## Finding the biaxial strain in the (0001) plane that gives Al2SbP (R3m) a desired strain normal to the plane

To find out which biaxial strain in the (0001) plane gives Al2SbP (R3m) a strain normal to the plane of 0.5 %, within 0.1 %, we carry out a series of PBE calculations in GPAW 26.7.0. Calculations are available only at the following settings: -2, -1, +1 and +2 %.

Starting at −2 %, the result is 1.0 %. The value so far is too high. Since a crystal that is stretched in a plane usually gets thinner across it, the next setting to try is +1 %, which gives −0.5 %.

Drawing a straight line through the two most recent results, the target lies at roughly −1.0 %. At the nearest setting, −1 %, the result is 0.5 %. The result at −1 %, 0.5 %, is close enough to 0.5 %, so we stop here after three runs.

The table below lists every run described above, in the order in which it was carried out.

| strain (%) | normal strain (%) |
|---|---|
| −2 | 1.0 |
| 1 | −0.5 |
| −1 | 0.5 |